Using PBE+D3(BJ) in VASP 6.6.1, we calculate the change in volume per atom of 9 point defects in crystals that contain hafnium one at a time until one lies within 0.07 % of -1.06 %. The following table gives the distance to the site's neighbours of the candidates, taken from earlier calculations.

```
candidate   crystal structure                                                              defect  mean distance to neighbours (Å)
Hf4Se7S                    Cm                                          Sb-doped, cell of 24 atoms                           2.9299
Hf2SnTe6                P-3m1                                          In-doped, cell of 36 atoms                           2.9238
HfSn2SeS5                P3m1                                          Sb-doped, cell of 36 atoms                           2.9693
Hf5Se8S2                 P3m1                                                            12.5% Sb                           3.0190
HfS2                CdI2 type  As-doped, −1% biaxial strain in the (0001) plane, cell of 27 atoms                           2.6760
ZrHfTeS3                 P3m1                                                             3.7% As                           2.6382
ZrHfSeS3                 P3m1                                           P-doped, cell of 36 atoms                           2.5516
Zr2HfSe6                P-3m1                                                              25% Nb                           2.6427
ZrHf2Se4S2               P3m1                                          As-doped, cell of 36 atoms                           2.6589
```

The search is guided by earlier results for point defects in crystals that contain hafnium: where the distance to the site's neighbours is larger, the change in volume per atom is mostly larger too.

First we calculate As-doped ZrHf2Se4S2: the change in volume per atom is -1.17 %. Since the value is below the target, the next choice is As-doped HfS2, whose distance to the site's neighbours is larger at 2.6760 Å. The result is -1.08 %. This crystal is the one that was looked for, and the search ends.